The task is to find, among 12 films with (100) faces, a crystal with a minimum direct gap of 0.9 eV, within 0.2 eV. The minimum direct gap is computed for one candidate after another, using LDA in CP2K 2026.2.

For each candidate, the mean nearest-neighbour distance is known from earlier work. We list them here.

| candidate | crystal structure | film | mean nearest-neighbour distance (Å) |
|---|---|---|---|
| SnPb2S3(100) | Immm | 8.3 Å | 2.64 |
| Sc2GeS4(100) | I-4m2 | 5.2 Å | 2.41 |
| Al2O3(100) | C2/m | 11.6 Å | 1.77 |
| Al2InSbAs2(100) | Imm2 | 4.2 Å | 2.45 |
| AlGa4Sb5(100) | Imm2 | 4.3 Å | 2.58 |
| Ga2O3(100) | C2/m | 12.1 Å | 1.86 |
| CaSO4(100) | Cmcm | 3.5 Å | 1.62 |
| VAlO4(100) | I-4m2 | 3.7 Å | 1.74 |
| BSbO4(100) | I-4 | 12.0 Å | 1.52 |
| GaIn2N3(100) | Cmc2_1 | 10.4 Å | 1.99 |
| RbAsC2N2(100) | – | 9 Å, As at the surface | 1.57 |
| GaIn2As3(100) | Imm2 | 8.4 Å | 2.49 |

Earlier results give us a guide for films with (100) faces. In them, the mean nearest-neighbour distance and the minimum direct gap mostly move in opposite directions. So a larger mean nearest-neighbour distance points to a smaller minimum direct gap.

First we take Al2O3(100). Its minimum direct gap is 4.7 eV. The last result lies above the target. We pick SnPb2S3(100), since its mean nearest-neighbour distance of 2.64 Å is larger. Its result is 1.0 eV. This lies within the tolerance. The search therefore stops at this crystal.